Calculations with PBEsol in the unnamed code are used to find which of 13 iron-doped crystals has a substitution energy of 2.7 eV to within 0.2 eV, treating one candidate at a time.

For each candidate, the distance to the site's neighbours has already been calculated. The values are as follows.

| candidate | crystal structure | defect | mean distance to neighbours (Å) |
|---|---|---|---|
| NbN | WC type | Fe-doped, cell of 36 atoms | 2.25 |
| CoNiPt2Si4 | Pm | Fe-doped, cell of 32 atoms | 2.50 |
| HfTi2CN2 | Imm2 | Fe-doped, cell of 30 atoms | 2.21 |
| GaIn3P4 | Amm2 | Fe-doped, cell of 32 atoms | 2.31 |
| BaPtSi3 | I4mm | Fe-doped, cell of 25 atoms | 2.30 |
| W | bcc | Fe-doped, cell of 32 atoms | 2.71 |
| SiO2 | P3_221 | Fe-doped, cell of 27 atoms | 1.76 |
| MgCrF6 | R-3 | Fe-doped, cell of 32 atoms | 1.86 |
| Ta2Si | I4/mcm | Fe-doped, cell of 24 atoms | 2.55 |
| ZrNi2Si2 | I4/mmm | Fe-doped, cell of 25 atoms | 2.24 |
| Al4CoCu2Ir | Cmm2 | Fe-doped, cell of 32 atoms | 2.63 |
| HfCo2Sn | Heusler | Fe-doped, cell of 32 atoms | 2.66 |
| V3Si | Pm-3n | Fe-doped, cell of 32 atoms | 2.68 |

Earlier results for iron-doped crystals show that those with a larger distance to the site's neighbours mostly have a lower substitution energy. This guides the choice of candidates.

The first calculation concerns Fe-doped BaPtSi3. Its substitution energy comes out at 1.9 eV. To bring the result up, a candidate with a smaller distance to the site's neighbours is needed. The next calculation is for Fe-doped HfTi2CN2, with a distance to the site's neighbours of 2.21 Å, and gives 4.1 eV. On a linear estimate from the last two results, the target corresponds to a distance to the site's neighbours of about 2.27 Å. The nearest remaining candidate is Fe-doped NbN, with 2.25 Å. It gives 2.8 eV. The crystal thus meets the target of 2.7 eV, and the search concludes.